Calculations with PBEsol in VASP are made, one candidate after another, to find which of 14 crystals that contain nitrogen reaches a Fermi velocity of 1.9 ×10⁵ m/s within 0.2 ×10⁵ m/s. For each of the candidates, the mean nearest-neighbour distance is already known from previous calculations and is shown below.

```json
[
  {"candidate": "AlInAsN (Pmm2)", "mean nearest-neighbour distance (Å)": 2.1385},
  {"candidate": "VGeN2 (R-3m)", "mean nearest-neighbour distance (Å)": 2.1101},
  {"candidate": "TiPbN2 (R-3m)", "mean nearest-neighbour distance (Å)": 2.2397},
  {"candidate": "BSbN2 (R3m)", "mean nearest-neighbour distance (Å)": 1.7279},
  {"candidate": "TiWN2 (P4/mmm)", "mean nearest-neighbour distance (Å)": 2.1273},
  {"candidate": "LuN2 (fluorite)", "mean nearest-neighbour distance (Å)": 2.2965},
  {"candidate": "V2N (R-3m)", "mean nearest-neighbour distance (Å)": 1.9761},
  {"candidate": "ZrMoCN (P3m1)", "mean nearest-neighbour distance (Å)": 2.2144},
  {"candidate": "Hf2NO (R-3m)", "mean nearest-neighbour distance (Å)": 2.2242},
  {"candidate": "CrFeN2 (P-4m2)", "mean nearest-neighbour distance (Å)": 1.8356},
  {"candidate": "NbVN2 (P3m1)", "mean nearest-neighbour distance (Å)": 1.8931},
  {"candidate": "Zr2CN (P4/mmm)", "mean nearest-neighbour distance (Å)": 2.3066},
  {"candidate": "VAlN2 (P-4m2)", "mean nearest-neighbour distance (Å)": 1.9083},
  {"candidate": "ZnPbPN (P3m1)", "mean nearest-neighbour distance (Å)": 2.1654}
]
```

For crystals that contain nitrogen, previous results indicate that the Fermi velocity is mostly higher where the mean nearest-neighbour distance is larger. The choice of the next candidate is based on this trend.

The first calculation concerns ZrMoCN, and the result is 3.3 ×10⁵ m/s. This is too high, so a crystal with a smaller mean nearest-neighbour distance is taken next: VGeN2, whose mean nearest-neighbour distance is 2.1101 Å. It gives 2.8 ×10⁵ m/s. A straight line through the preceding two results points to a mean nearest-neighbour distance of about 1.9224 Å. The candidate nearest this value is VAlN2 (1.9083 Å), for which 1.8 ×10⁵ m/s is obtained. This value agrees with the target of 1.9 ×10⁵ m/s within the tolerance, so this crystal is the one sought.